Screening of films with (10-10) faces with respect to ionisation energy

The aim was to find which of 10 films with (10-10) faces has an ionisation energy of 9.06 eV to within 0.09 eV. Candidates were calculated one after another with VASP at the HSE06 level. The structures used here were obtained from a preceding relaxation with PBEsol.

For each candidate, the band gap obtained in earlier calculations is summarized in the table below.

```
candidate	crystal structure	film	band gap (eV)
Sc5AlN6(10-10)	P31m	5.4 Å	1.8
SnPb2Te2Se(10-10)	P-3m1	15.4 Å	0.8
ZnBe3Cd2Te3Se3(10-10)	P31m	12.2 Å	2.7
Pb6SeS5(10-10)	P-3m1	7.3 Å	1.5
SiO2(10-10)	P3_121	10.0 Å	5.6
GaSb(10-10)	wurtzite	14.9 Å	1.0
ZnO(10-10)	wurtzite	11.2 Å	2.5
ZnS(10-10)	–	10 Å, S at the surface	3.5
Ge(10-10)	P6_3/mmc	13.9 Å, H-capped	1.2
Al4As3N(10-10)	–	14 Å, N at the surface	1.6
```

Candidates were selected with the help of earlier results for films with (10-10) faces, which show that a larger band gap mostly coincides with a higher ionisation energy.

Initially, ZnO(10-10) was calculated, and its ionisation energy was found to be 6.92 eV. A crystal with a larger band gap was required, since the result was too low. For ZnS(10-10), with 3.5 eV, the calculation yielded 6.64 eV. With ZnS(10-10), the result departed from the target despite the rule of thumb, so the band gap is evidently not decisive on its own. The search was then continued. As the value was too low, SiO2(10-10) was taken next because of its larger band gap of 5.6 eV. A value of 9.05 eV was obtained. Since this result lies within the tolerance, the search was concluded with this crystal.